We look among 11 films with (100) faces for one whose ionisation energy equals 7.734 eV to within 0.200 eV. Each candidate in turn receives an HSEsol calculation in the unnamed plane-wave code. A relaxation with PBE precedes these calculations and fixes the crystal structures.

The following table gives, for every candidate, the band gap known from earlier calculations.

| candidate | crystal structure | film | band gap (eV) |
|---|---|---|---|
| SnPb4S5(100) | I4/mmm | 8.5 Å | 1.70 |
| KAlBrF3(100) | – | 7 Å, Br at the surface | 5.69 |
| KAlHF3(100) | – | 7 Å, H at the surface | 6.96 |
| SiO2(100) | – | 8 Å, O at the surface | 6.44 |
| La4Se3N2(100) | Pnnm | 7.2 Å | 2.15 |
| Si2SO3(100) | – | 8 Å, S at the surface | 1.60 |
| TaVO5(100) | Pmn2_1 | 7.5 Å | 3.42 |
| TiSiO4(100) | Cmmm | 9.4 Å | 2.10 |
| TiWO5(100) | Pmn2_1 | 9.5 Å | 2.39 |
| KAlF4(100) | – | 7 Å, F at the surface | 8.51 |
| KLaHf2O6(100) | Imm2 | 11.7 Å | 5.24 |

For films with (100) faces, previous results indicate that band gap and ionisation energy mostly rise together, so that a larger band gap points to a higher ionisation energy. This serves as a guide in the search. We begin with KLaHf2O6(100), which gives 6.950 eV. This result is too low, so we turn to a crystal with a larger band gap: SiO2(100), whose band gap is 6.44 eV. It gives 10.008 eV. A straight line through the last two results puts the target at a band gap of about 5.55 eV. Among the remaining candidates, KAlBrF3(100) comes nearest (5.69 eV), and it gives 7.878 eV. After three runs, KAlBrF3(100) yields 7.878 eV and so meets the target.